My question here is simple: what pressure brings the lattice parameter c of MoB2 (P6_3/mmc) to 13.8221 Å, give or take 0.0090 Å? To find out, I ran PBEsol calculations in GPAW 26.7.0. Only the following settings could be computed: 0, 4, 8 and 16 GPa.

The first calculation, at 0 GPa, comes out at 13.8738 Å.
So far the value was too high. It is well established that pressure usually shortens the lattice parameters, so the next setting to try was 4 GPa, and it gave 13.8271 Å.
That is close enough to the target of 13.8221 Å, so the search ends after two runs.